The mean nearest-neighbour distance of LuH2 (fluorite) is to be brought to 2.163 Å, within 0.001 Å, by choice of the biaxial strain in the (110) plane. Runs at several settings are calculated with r2SCAN+D3(BJ) in VASP. Runs may be carried out at -0.75, 0, +0.75 and +1.5 %, and at no other settings.

A starting run at −0.75 % yields 2.147 Å.

Because stretching a crystal usually moves its atoms apart, a value that is too low indicates on which side the next setting should lie. The setting +0.75 % was taken and yielded 2.163 Å. The result lies close enough to the target, and no further runs are needed. In total, two runs were made.